Finding the strain along [100] under uniaxial stress that gives NbW2CN2 (Amm2) a chosen mean nearest-neighbour distance

The question is this. At which strain along [100] under uniaxial stress does the mean nearest-neighbour distance of NbW2CN2 (Amm2) reach 2.174 Å, within 0.001 Å? We answer it with calculations using PBEsol in SIESTA. Not every setting can be computed. The runs are limited to -3, -2, -1 and 0 %.

We start at -1 %. The result is 2.181 Å.

Here the result is too high. Since stretching a crystal usually moves its atoms apart, we can tell where to look rather than guess. The next run uses -2 %, and it yields 2.174 Å.

That value is near enough to the target, so we stop after two runs.